Which of the crystals of space group I-42m has the wanted mean nearest-neighbour distance

The target is a mean nearest-neighbour distance of 2.31 Å, within 0.01 Å. The candidates are 12 crystals of space group I-42m. They are calculated one after the other with N12 in VASP.

The following table gives the mean atomic mass, known in advance, for all candidates:

| candidate | mean atomic mass (u) |
|---|---|
| Li2MgGeSe4 | 53.3 |
| MgAg2GeSe4 | 78.6 |
| NaCu2SbS4 | 50.0 |
| LiCu2SbS4 | 48.0 |
| AlCd2AuSe4 | 95.6 |
| MgCu2GeSe4 | 67.5 |
| Cu2ZnSnS4 | 54.9 |
| AlCd2AgSe4 | 84.4 |
| CdCu2PbTe4 | 119.6 |
| LiAlCd2Se4 | 71.8 |
| Mg2InAgSe4 | 73.4 |
| ZnCu2GeS4 | 49.2 |

Among crystals of space group I-42m, those with a higher mean atomic mass mostly have a larger mean nearest-neighbour distance. We use this trend to choose the next candidate.

First comes ZnCu2GeS4. The calculated mean nearest-neighbour distance is 2.26 Å. Too low. Next comes Cu2ZnSnS4, whose mean atomic mass is higher at 54.9 u. Its result is 2.31 Å. The result matches the target within the tolerance. The search ends with this crystal after two runs.